### Setting the effective hole mass of Ga4InN5 (R3m) by biaxial strain in the (0001) plane

At what biaxial strain in the (0001) plane does the effective hole mass of Ga4InN5 (R3m) reach 0.364 mₑ, within 0.007 mₑ? Calculations with PBEsol in SIESTA answer this. Only -3, -1.5, 0, +1.5 and +3 % are open to calculation.

We start at 0 % and get 0.382 mₑ. This is too high. With a single run the direction is unknown, so we test −3 % and get 0.409 mₑ.

By a linear estimate, the target lies at about +2.0 %. The closest available setting is +1.5 %, and it gives 0.345 mₑ. No setting meets the target of 0.364 mₑ. The neighbouring settings 0 % and +1.5 % bracket it, but neither result is within the tolerance. The closer one is 0 %, with 0.382 mₑ. A straight line between the two results reaches 0.364 mₑ at about +0.7 %.